Objective: identify which of 9 crystals of space group R3m has an effective electron mass of 1.1 mₑ, within 0.1 mₑ. The effective electron mass is calculated with mBJ in VASP 6.6.1, one candidate at a time. Structural relaxation was done separately, with HSE06, prior to these calculations.

Band gap for each candidate, from earlier calculations:

| candidate | band gap (eV) |
|---|---|
| GeTe | 0.618 |
| BaTiO3 | 3.457 |
| RbNbO3 | 3.600 |
| Zn4CdSe3S2 | 2.704 |
| Ge3PbTe4 | 0.817 |
| KNbO3 | 3.326 |
| InGaZnO4 | 2.935 |
| BaSrTi2O6 | 3.267 |
| GePb3Te4 | 1.080 |

Within crystals of space group R3m, earlier results link a larger band gap to a larger effective electron mass in most cases. The selection relies on this. First run: InGaZnO4, giving 0.3 mₑ. The result is below the target, so the next candidate has a larger band gap: RbNbO3, at 3.600 eV. It gives 1.7 mₑ. From a straight line through the two latest results, the target corresponds to a band gap of about 3.315 eV. The next candidate is KNbO3, at 3.326 eV, with a result of 1.1 mₑ. This crystal satisfies the requirement, so no further candidates are checked. Total: three runs.